The question is at which pressure the density of CaZn2As2 (P-3m1) reaches 5.39 g/cm³, to within 0.02 g/cm³. We answer it by calculation with r2SCAN in GPAW 26.7.0. The calculations are limited to a fixed set of settings, namely 0, 2, 4 and 6 GPa, and no values in between are available.

Starting at 0 GPa, we find 5.11 g/cm³.

The value so far is too low. Since pressure raises the density, the next setting should lie on the side this indicates, and so we take 4 GPa, which gives 5.40 g/cm³.

This is within the tolerance, and the search is complete after two runs.

If we interpolate between the runs, the value of exactly 5.39 g/cm³ falls near 3.86 GPa.